One candidate at a time, the density of 13 crystals that contain arsenic is calculated with GFN1-xTB in tblite until one lies within 0.07 g/cm³ of 4.06 g/cm³. The following table gives the mean atomic mass of each candidate, which is already known.

```
candidate    structure  mean atomic mass (u)
AuB3As3             Pm                    65
Ga2In2AsP3          Cm                    67
Ga8As7P             Pm                    70
In5SbAsP3          R3m                    86
Al2GaAs3        Cmc2_1                    58
GaAlAs2             C2                    62
In4AsP3           R-3m                    78
Ga5InAs6            Cm                    76
Al3BAs2P2           Pm                    38
B2AsN               Pm                    28
In8SbAs2P5         R3m                    84
Al3Ga3As4P2       P3m1                    54
Al2Ga6As7P        P3m1                    64
```

For crystals that contain arsenic, earlier results point to a link: a higher mean atomic mass usually comes with a higher density. The search uses this as a guide. The first candidate is In8SbAs2P5, with a density of 5.03 g/cm³. The value lies above the target, so the search turns to a lower mean atomic mass and takes Al2Ga6As7P, at 64 u. This gives 4.59 g/cm³. According to a straight line through the last two points, a mean atomic mass of about 40 u should meet the target. The closest remaining choice, Al3BAs2P2 at 38 u, gives 3.32 g/cm³. A straight line through the last two results puts the target at a mean atomic mass of about 53 u. Of those left, Al3Ga3As4P2 comes nearest (54 u), and it gives 4.02 g/cm³. Its value matches the target of 4.06 g/cm³ within the tolerance, so the search ends here.